At which biaxial strain in the (001) plane does the density of YNiBi (half-Heusler) come to 8.819 g/cm³, within 0.040 g/cm³? I answered this with calculations using revPBE in SIESTA. Only -3, -1.5, 0, +1.5 and +3 % can be used as settings.

A first run at −3 % results in 8.989 g/cm³. The value so far is too high. Since stretching a crystal usually lowers its density, I moved to −1.5 %, which gave 8.792 g/cm³. The value is within the tolerance, so the search was complete after two runs.